Mean nearest-neighbour distance of LaS (rock salt) as a function of biaxial strain in the (001) plane

We look for the biaxial strain in the (001) plane at which LaS (rock salt) has a mean nearest-neighbour distance of 2.924 Å, within 0.001 Å. The runs use r2SCAN in the unnamed code. Runs can be carried out at 0, +1, +2 and +3 % and at no other setting.

The first run, at 0 %, gives 2.944 Å. The first run used a setting at one end of the range, and its value was too high. Only settings on one side remain, so the next run uses +1 %. It gives 2.937 Å.

Fitting a straight line to the last two runs gives roughly +2.9 %. The closest setting is +3 %, where the value is 2.923 Å. The tolerance is met, so no further run is needed.